Dependence of the mean nearest-neighbour distance of ZnCdFeNi (Pmm2) on the biaxial strain in the (001) plane

To determine the biaxial strain in the (001) plane at which ZnCdFeNi (Pmm2) attains a mean nearest-neighbour distance of 2.596 Å, within 0.002 Å, a series of PBE calculations was carried out in VASP. Calculations are available only at -2.4, -1.2, 0, +1.2 and +2.4 %, so the search is confined to these settings.

The first calculation, at 0 %, gives 2.627 Å.

It is known that stretching a crystal usually moves its atoms apart. As the result so far was too high, the search continued with -1.2 %, yielding 2.614 Å.

The straight line connecting the two latest results crosses the target at about -2.9 %, and the nearest available choice, -2.4 %, gives 2.596 Å.

This lies within the tolerance, and the search ended there.